From a set of 15 films with (100) faces, a crystal with a net spin moment per atom of 2.055 μB, within 0.070 μB, is to be found. For this, PBE calculations in the unnamed plane-wave code are carried out on one candidate after another.

The table below lists the density of states near the Fermi level of each candidate, as obtained in earlier calculations.

```
candidate          crystal structure                     film  DOS within 0.2 eV of the Fermi level (states/eV per atom)
Al4Co2Cu3(100)                     –   9 Å, Co at the surface                                                       0.68
Co2Si(100)                      Pnma                    9.8 Å                                                       1.05
Fe2Co3Pt(100)                      –   8 Å, Pt at the surface                                                       1.04
Mn3Fe3Ge8Sn4(100)                  –   9 Å, Sn at the surface                                                       0.83
Y5Mn5Al3As2(100)                   –  10 Å, As at the surface                                                       1.03
FeNiB2(100)                    I-4m2                    7.4 Å                                                       0.57
TiFeB2(100)                   Pmn2_1                    6.0 Å                                                       0.56
Nb3Co8(100)                     C2/m                   12.0 Å                                                       1.23
TiRuO4(100)                     Cmmm                    6.5 Å                                                       0.42
Fe2CoNi(100)                    Imm2                    4.9 Å                                                       0.90
FeNi(100)                       C2/m                    8.3 Å                                                       1.03
Fe7Os2C3(100)                      –   8 Å, Os at the surface                                                       0.96
Y5Mn5Al3Ga2(100)                   –  10 Å, Ga at the surface                                                       1.00
Mn2AlB2(100)                    Cmmm                    7.2 Å                                                       0.56
Fe2Co5(100)                     C2/m                    3.9 Å                                                       1.48
```

Earlier results for films with (100) faces show that those with a higher density of states near the Fermi level mostly have a larger net spin moment per atom. This guides the choice of candidates.

1. Beginning with Fe7Os2C3(100), the calculation yields a net spin moment per atom of 1.172 μB.
2. Since the value falls short of the target, the next candidate should have a higher density of states near the Fermi level. The calculation for Nb3Co8(100), whose density of states near the Fermi level is 1.23 states/eV per atom, gives 0.505 μB.
3. The result for Nb3Co8(100) moved away from the target, contrary to the rule of thumb, which shows that the density of states near the Fermi level is not the only factor. The search continues. Because the result lies below the target, the choice falls on a crystal with a higher density of states near the Fermi level, namely Fe2Co5(100) (1.48 states/eV per atom). The calculated value is 2.114 μB.

With this result inside the tolerance, the search identifies this crystal as the one sought.